The task is to find the biaxial strain in the (0001) plane at which V3Mn3Sn2 (P-6m2) has a density of 8.26 g/cm³, to within 0.01 g/cm³. The density is calculated with PBEsol in VASP 6.6.1. Only the settings -0.8, 0, +0.8 and +1.6 % are available for the runs, so the answer has to be one of these.

At 0 %, the first calculation gives 8.18 g/cm³.

The value so far is too low. Since stretching a crystal usually lowers its density, the next setting to try is −0.8 %, which gives 8.26 g/cm³. That result is close enough to 8.26 g/cm³, and the search stops after two runs.